Adjustment of biaxial strain in the (010) plane for a prescribed maximum atomic spin moment of MnFe2 (Fmmm)

Sought: the biaxial strain in the (010) plane that gives MnFe2 (Fmmm) a maximum atomic spin moment of 2.284 μB, within 0.004 μB. All runs were made with PBE in Quantum ESPRESSO. No settings other than -1.6, -0.8, 0, +0.8 and +1.6 % were considered in the calculations.

The search is started at 0 %, where 2.261 μB is obtained. The value is too low. Since one run does not show which way to go, a second run is made at -0.8 %. It gives 2.239 μB. The target is estimated at about +0.84 % by a straight line through the two latest runs. The nearest setting that can be used is +0.8 %, and it gives 2.283 μB. The deviation from the target is within the tolerance. The search was therefore closed.